Matching a required work function within a set of films with (101) faces

The objective was a work function of 4.488 eV, within 0.050 eV, from one of 13 films with (101) faces. Candidates were calculated one after another in the unnamed code with PBEsol. Earlier calculations had given the following values of mean nearest-neighbour distance for the candidates.

```
candidate       crystal structure                     film  mean nearest-neighbour distance (Å)
Th4CuAu(101)                    –   9 Å, Au at the surface                               2.9449
CoCuSn4(101)               P4/mmm                   14.4 Å                               2.6474
Cu2Ag3(101)                P4/nmm                    5.6 Å                               2.6079
ThBiSe(101)                P4/nmm                   11.6 Å                               3.0099
Ta2Nb6Ru(101)                   –   9 Å, Ta at the surface                               2.6476
RbIn2Au4(101)              I4/mcm                    9.1 Å                               2.8126
BaMn2P2(101)               I4/mmm                   10.8 Å                               2.4211
Al2Fe3Ni5(101)                  –  10 Å, Al at the surface                               2.4495
Fe2B(101)                  I4/mcm                    4.8 Å                               2.0398
Ti5Ru4W(101)               P4/mmm                    9.0 Å                               2.5387
TlNi2S2(101)                    –    7 Å, S at the surface                               2.2901
KFe2As2(101)               I4/mmm                    7.1 Å                               2.4900
V8Pt(101)                       –   11 Å, V at the surface                               2.4600
```

Among films with (101) faces, earlier data showed mean nearest-neighbour distance and work function mostly moving in opposite directions: a larger mean nearest-neighbour distance usually meant a smaller work function. Candidates were picked accordingly.

RbIn2Au4(101) was calculated first. Its work function came out at 3.401 eV. The value was below the target. Fe2B(101) followed, with a smaller mean nearest-neighbour distance of 2.0398 Å, and yielded 4.454 eV. The result met the target of 4.488 eV within the tolerance, so this was the crystal being sought.